To find out at which pressure the lattice parameter a of In3Ni8Bi (P-6m2) equals 4.329 Å to within 0.003 Å, a series of SevenNet-0 calculations was run in SevenNet 0.13.0. Only the settings 0, 1.5, 3 and 6 GPa were available for the runs.

The search begins at 1.5 GPa, where the result is 4.345 Å. Physics gives a clear hint here: pressure usually shortens the lattice parameters. With the value too high, the next setting to try was 6 GPa, and it produced 4.300 Å.

According to a straight line through the last two points, the target lies at about 3.1 GPa. The nearest setting that can be used is 3 GPa, which gives 4.329 Å. That is within the tolerance, so this run concluded the search.